For Si (diamond), we look for the strain along [001] under uniaxial stress that brings the mean nearest-neighbour distance to 2.3576 Å, allowing a tolerance of 0.0007 Å. Each run is a modified Tersoff calculation in LAMMPS. Only the following settings can be computed: -2, -1, 0, +1 and +2 %.

A first run at 0 % gives a value of 2.3508 Å. The result is too low. Physics helps with the next choice here: stretching a crystal usually moves its atoms apart. Following this, we move to +2 %, which gives 2.3578 Å. Since this falls within the tolerance, the search ends after two runs.